The question: which of 12 films with (010) faces has a work function of 4.8 eV, within 0.1 eV? The work function is calculated with PBE in CP2K, for one candidate at a time. The table shows the mean nearest-neighbour distance for every candidate, taken from earlier calculations.

```
candidate	crystal structure	film	mean nearest-neighbour distance (Å)
Pt4Si3Ge3Sn2(010)	–	8 Å, Pt at the surface	2.47
NbWSi4(010)	P2_1/m	9.1 Å	2.58
WMoO4(010)	Cmmm	3.5 Å	1.95
PdSe2(010)	Pa-3	12.5 Å	2.49
Cr2AsP(010)	–	7 Å, P at the surface	2.40
NiPdSi2(010)	Pmn2_1	10.7 Å	2.35
YNi(010)	Pnma	6.1 Å	2.62
HfTiSi2(010)	Pmn2_1	6.6 Å	2.49
WP2(010)	Cmc2_1	16.6 Å	2.29
ZrPtSi2(010)	Pmn2_1	11.5 Å	2.52
TaAgW3(010)	Cm	4.6 Å	2.64
Ta3B4(010)	Immm	6.5 Å	2.02
```

Earlier results for films with (010) faces show a pattern. Those with a larger mean nearest-neighbour distance mostly have a smaller work function. This guides our choice.

Cr2AsP(010) comes first. Its work function is 4.5 eV. That is too low. So we pick a crystal with a smaller mean nearest-neighbour distance: WP2(010), whose mean nearest-neighbour distance is 2.29 Å. It gives 5.1 eV. The last two results, joined by a straight line, point to a mean nearest-neighbour distance of roughly 2.35 Å. Next: NiPdSi2(010) (2.35 Å), result 4.7 eV. This is the crystal we were looking for.